At which biaxial strain in the (001) plane does the band gap of SiPbO3 (cubic perovskite) reach 2.12 eV, within 0.01 eV? Calculations with r2SCAN in the unnamed plane-wave code answer this. For this question the available settings are -4.5, -3, -1.5 and 0 %. No other values can be computed.

The first run, at 0 %, gives 2.19 eV.

The first run used a setting at one end of the available range, and its result was too high. Only settings on one side of it remain, so the next run uses -3 %, which gives 2.12 eV.

The result lies within the tolerance, and the search stops here.